## Setting the lattice parameter a of CoBC (P-6m2) through the pressure

I looked for the pressure at which the lattice parameter a of CoBC (P-6m2) reaches 2.7316 Å, within 0.0006 Å, by calculating it with PBE in GPAW 26.7.0. Only 0, 1.5, 3 and 6 GPa can be used as settings.

I started at 0 GPa, which gives 2.7345 Å. At this point the result was too high. It is known that pressure usually shortens the lattice parameters, so the next run used 3 GPa and gave 2.7282 Å. Drawing a straight line through the two most recent results puts the target at roughly 1.4 GPa. The nearest setting I can use is 1.5 GPa. It gives 2.7314 Å. The value is within the tolerance, so the search was complete after three runs.